For 9 crystals of space group P3m1 that contain nitrogen, the question is which one has an elastic constant C11 of 220 GPa within 10 GPa. Runs use PET-OMAD-S with UPET 0.3.1, one crystal at a time. For each candidate, the formation energy is known from earlier calculations:

| candidate | formation energy (eV/atom) |
|---|---|
| Al3PN2 | -0.8962 |
| TaVN | -0.9843 |
| ZrMoN2 | -1.0169 |
| AlIn3N4 | -0.3031 |
| AlB2N3 | -1.0842 |
| Al3GaPN3 | -0.8394 |
| Zr2VCN2 | -1.3935 |
| NbMoCN | -0.6955 |
| Zr2HfCN2 | -1.6808 |

Within crystals of space group P3m1 that contain nitrogen, earlier data link a higher formation energy with a lower elastic constant C11 in most cases. This guides the choice, and the rule is not applied beyond crystals of space group P3m1 that contain nitrogen.

1. The search begins with Zr2VCN2, whose elastic constant C11 comes out at 425 GPa.
2. Too high: the search moves to a higher formation energy, choosing Al3GaPN3 (-0.8394 eV/atom). The result is 233 GPa.
3. The result exceeds the target. Next is NbMoCN, whose formation energy is higher at -0.6955 eV/atom, and it gives 545 GPa.
4. The result for NbMoCN moved away from the target, against the rule of thumb, so the formation energy is not all that counts. The search continues. The next candidate, AlIn3N4, has a higher formation energy of -0.3031 eV/atom and gives 217 GPa.

The search stops here, since this crystal meets the target. Total: four runs.